The task was to find a crystal with a maximum zone-centre phonon frequency without LO shift of 792.6 cm⁻¹, within 10.0 cm⁻¹, among 11 crystals of space group P-31m that contain oxygen. Calculations used PBEsol in VASP, one crystal after another. Earlier work had computed the bulk modulus for all candidates. The values follow.

```
candidate,bulk modulus (GPa)
SrSb2O6,98
BaSb2O6,94
GaSiO3,149
Al2MoO6,249
Ta2PbO6,104
CdBi2O6,102
SrBi2O6,80
SrAs2O6,120
Nb2PbO6,102
LiGaPb2O6,138
CdP2O6,180
```

The choice followed earlier results for crystals of space group P-31m that contain oxygen. In these, the maximum zone-centre phonon frequency without LO shift was mostly higher where the bulk modulus was higher.

The first candidate was Ta2PbO6. Its maximum zone-centre phonon frequency without LO shift came out as 750.8 cm⁻¹. Below the target. A crystal with a higher bulk modulus was needed. We took SrAs2O6 (120 GPa), which gave 727.3 cm⁻¹. Against the rule of thumb, SrAs2O6 took us further from the target. Clearly bulk modulus was not the only factor. The search continued. Since the value lay below the target, the next candidate was LiGaPb2O6, which has a higher bulk modulus of 138 GPa, and its calculation returned 666.0 cm⁻¹. LiGaPb2O6 did not follow the rule. Its result moved away from the target. Bulk modulus alone did not decide the outcome. We continued. Since the value is too low, we choose CdP2O6, whose bulk modulus is higher, at 180 GPa. Its result is 879.1 cm⁻¹. A straight line through the last two results put the target at a bulk modulus of about 163 GPa. Of the crystals left, GaSiO3 came nearest, with 149 GPa. It gave 795.9 cm⁻¹. This was the crystal we were looking for. The search stopped.